Determination of the pressure at which ZrHfO4 (Pc) attains a prescribed minimum direct gap

It is asked at which pressure the minimum direct gap of ZrHfO4 (Pc) reaches 7.469 eV, within 0.030 eV. The question is answered by calculations with GLLB-SC in GPAW 26.7.0. Prior to these calculations, the structures had been relaxed with r2SCAN. The settings open to calculation are restricted to 0, 4, 8, 12 and 16 GPa.

A first calculation is made at 0 GPa, giving 6.861 eV.

The first run was made at the outermost setting available, and the value it gave lies below the target. Only settings on one side therefore remain, and the next run is made at 4 GPa, which gives 6.984 eV.

A linear estimate from the last two runs places the target at about 19.8 GPa. The run is therefore made at 16 GPa, the nearest available setting, and yields 7.531 eV.

The target lies between the results at 4 GPa and 16 GPa, so the next run is made at 12 GPa, between the two. It gives 7.456 eV.

The tolerance is thereby met, and no further runs are needed.